## Selecting one of the crystals of two elements by density

I looked among 12 crystals of two elements for a density of 12.7 g/cm³, within 0.3 g/cm³. The density was calculated for one candidate after another, with EAM in LAMMPS 22 Jul 2025. The table below gives the known mean atomic mass of every candidate.

```
candidate  structure  mean atomic mass (u)
AgPd          P4/mmm                107.15
FeNi7          Fm-3m                 58.34
CoCu              C2                 61.24
Ta7W            P2/m                181.31
CoPt       CsCl type                127.01
NiPd        I4_1/amd                 82.56
FeCo3         P4/mmm                 58.16
W2Mo5           R-3m                121.06
Au5W3          Im-3m                192.05
TaNi3       P6_3/mmc                 89.26
Ni2Pd           C2/c                 74.60
MgAl           Fd-3m                 25.64
```

I relied on a trend seen in earlier results for crystals of two elements: where the mean atomic mass is higher, the density is mostly higher as well.

I started with Ta7W, which gives 17.0 g/cm³. Since the result is too high, the next candidate has a lower mean atomic mass. I chose CoPt (127.01 u), which gives 17.0 g/cm³. The result lies above the target, so the next candidate was NiPd, with a lower mean atomic mass of 82.56 u. Its result is 10.4 g/cm³. The linear estimate from the last two results is a mean atomic mass of about 98.05 u. Among the remaining crystals, TaNi3 with 89.26 u is nearest, and its result is 12.5 g/cm³. This crystal meets the target of 12.7 g/cm³, and I ended the search here.